## Tuning the mean nearest-neighbour distance of BeTe (zinc blende) by biaxial strain in the (001) plane

Calculations with PBEsol+D3 in GPAW were used to locate the biaxial strain in the (001) plane at which the mean nearest-neighbour distance of BeTe (zinc blende) came to 2.4311 Å, within 0.0010 Å. Only the settings -1.6, -0.8, 0, +0.8 and +1.6 % were available for the calculations.

We started at 0 % and obtained 2.4158 Å.

Because stretching a crystal usually moves its atoms apart and the last result was too low, the search proceeded to +1.6 %. This run gave 2.4306 Å.

The result was accordingly accepted as matching the target of 2.4311 Å, and the search was stopped.